This section searches for the strain along [0001] under uniaxial stress that brings the band gap of MgGa3InCdO8 (R3m) to 4.190 eV, within 0.006 eV. All runs use PBE0@PBE in GPAW 26.7.0. We first relax all structures with PBEsol and then carry out the calculations on them. For this question, the available settings are -0.5, 0, +0.5 and +1 %, and we cannot compute any values in between.

The search starts at 0 %, where the result is 4.228 eV. Because the result is too high and one run gives no direction, we add a run at +1 %, which yields 4.171 eV. Drawing a straight line through the last two results, we place the target at about +0.67 %. At +0.5 %, the nearest setting we can use, the result is 4.200 eV. The search ends here without a setting that works. Between +0.5 % and +1 % the result crosses 4.190 eV, but both values fall outside the tolerance. Of the two, +0.5 % comes closest with 4.200 eV. A straight line between them hits the target at roughly +0.67 %.